**A target band gap among films that contain indium**

Among 10 films that contain indium, we look for one with a band gap of 1.89 eV, to within 0.08 eV. Each candidate is calculated in turn with PBE, using VASP 6.6.1.

For each candidate the mean nearest-neighbour distance is known from earlier calculations, and the values are as follows.

| candidate | crystal structure | film | mean nearest-neighbour distance (Å) |
|---|---|---|---|
| InAgAu2Sn2(110) | – | 9 Å, Ag at the surface | 2.8089 |
| Lu2Ga3In3(111) | – | 10 Å, In at the surface | 2.9381 |
| In2Ni3Bi2(001) | C2/m | 10.4 Å | 2.6012 |
| Ga2In3Te3Se2(001) | C2/m | 13.5 Å | 2.7576 |
| ScInN2(11-20) | R-3m | 4.9 Å | 2.2074 |
| Al3In2SbAs4(11-20) | R3m | 6.4 Å | 2.5270 |
| Al3InO6(100) | – | 12 Å, In at the surface | 1.8151 |
| In2O3(10-11) | R-3c | 6.9 Å | 2.1279 |
| GaIn2Sb3(010) | Imm2 | 13.8 Å | 2.7633 |
| InAgSe2(110) | I-42d | 6.6 Å | 2.5849 |

Among films that contain indium, a larger mean nearest-neighbour distance has mostly gone with a smaller band gap in earlier results. We use this to decide which candidate to try.

The search begins with InAgAu2Sn2(110), whose band gap turns out to be 0.00 eV. We are below the target, so we move to a smaller mean nearest-neighbour distance and take ScInN2(11-20) (2.2074 Å). The result is 0.00 eV. That is too low, so we turn to a crystal with a smaller mean nearest-neighbour distance: Al3InO6(100), whose mean nearest-neighbour distance is 1.8151 Å. It gives 3.05 eV. That is too high, so we turn to a crystal with a larger mean nearest-neighbour distance: In2O3(10-11), whose mean nearest-neighbour distance is 2.1279 Å. It gives 1.62 eV. Here the search comes to an end, and without a result. What the computations and the guiding rule tell us is that the mean nearest-neighbour distance of the wanted crystal lies between 1.8151 Å and 2.1279 Å. None of the candidates still untried sits in that range. For reference, the closest we got was 1.62 eV, for In2O3(10-11), across four runs in total.